**Screening crystals that contain indium for a target minimum direct gap**

Which of 12 crystals that contain indium has a minimum direct gap of 3.10 eV, within 0.02 eV? The minimum direct gap is calculated for one candidate at a time, with LDA in CP2K. The structures used here were relaxed with PBE+D3(BJ) before these calculations were made. The mean atomic mass is known for all candidates. It is listed below.

\begin{tabular}{lr}
\hline
candidate & mean atomic mass (u) \\
\hline
In3TeSeS (Cm) & 97.18 \\
In6TeSe2S3 (Cm) & 89.22 \\
In2SeS (R3m) & 85.17 \\
In8Se5S3 (P3m1) & 88.10 \\
GaInSeS (Pm) & 73.89 \\
Ga3InSe3S (P3m1) & 74.12 \\
GaInS2 (P6\_3mc) & 62.17 \\
InAgH4O4 (P2/m) & 29.07 \\
Ga2In2TeS3 (Cm) & 74.11 \\
InB5N6 (R32) & 21.08 \\
GaIn2Se2S (Cm) & 81.56 \\
Ga2In4Se5S (Cm) & 85.47 \\
\hline
\end{tabular}

We choose candidates using a trend in earlier results for crystals that contain indium. In these, the minimum direct gap is mostly smaller when the mean atomic mass is higher.

For GaIn2Se2S, the first candidate, the calculated minimum direct gap is 0.39 eV. This is under the target. Next is InB5N6, with a lower mean atomic mass of 21.08 u. The result is 3.10 eV. The result is close enough to the target of 3.10 eV. This crystal is the answer, found after two runs.